For NaTaN2 (R-3m), we search for the pressure that brings the volume per atom to 11.425 Å³, allowing a deviation of 0.030 Å³. All runs use r2SCAN in VASP 6.6.1. Only the following settings are available for runs: 0, 2.5, 5, 7.5 and 10 GPa.

The first run, at 0 GPa, gives 11.891 Å³. The value so far is too high. Since pressure lowers the volume per atom, the next setting should be 2.5 GPa. The run at 2.5 GPa gives 11.685 Å³. If the value changes linearly, the target lies at about 5.7 GPa. So we take 5 GPa, the nearest setting, and find 11.498 Å³. The last step went the right way but not far enough, so we go further, to 10 GPa. This gives 11.168 Å³. The target is enclosed by the runs at 5 GPa and 10 GPa, and the setting 7.5 GPa lies between them. There we find 11.326 Å³. No setting meets the target of 11.425 Å³. Its value lies between the results for the neighbouring settings 5 GPa and 7.5 GPa, but both miss the tolerance. The nearer one is 5 GPa, which gives 11.498 Å³. Interpolating linearly between them, the target would be reached at about 6.1 GPa.

For reference, all runs are collected in the following table in the order they were made.

| pressure (GPa) | volume per atom (Å³) |
|---|---|
| 0 | 11.891 |
| 2.5 | 11.685 |
| 5 | 11.498 |
| 10 | 11.168 |
| 7.5 | 11.326 |